**Finding the share of S replaced by Se that gives MoS2 (R3m) a chosen density**

We want the density of MoS2 (R3m) to come to 6.628 g/cm³, give or take 0.100 g/cm³, by changing the share of S replaced by Se. Each run is a calculation with LDA in SIESTA 5.4.2. Only the following settings are available for runs: 0, 25, 50, 87.5 and 100 %.

The run at 50 % comes first and gives 6.231 g/cm³.

Too low, but a single point says nothing about the slope. We therefore run at 100 %, which gives 7.183 g/cm³.

Drawing a straight line through the last two results, we expect the target near 71 %. We run at 87.5 %, the closest setting available, and obtain 6.959 g/cm³.

Between 50 % and 87.5 %, which are adjacent settings, the result crosses the target of 6.628 g/cm³. Neither of them is within the tolerance, however. Of the two, 87.5 % comes closest with 6.959 g/cm³. Drawing a straight line between the two results, we would expect the target at about 70 %.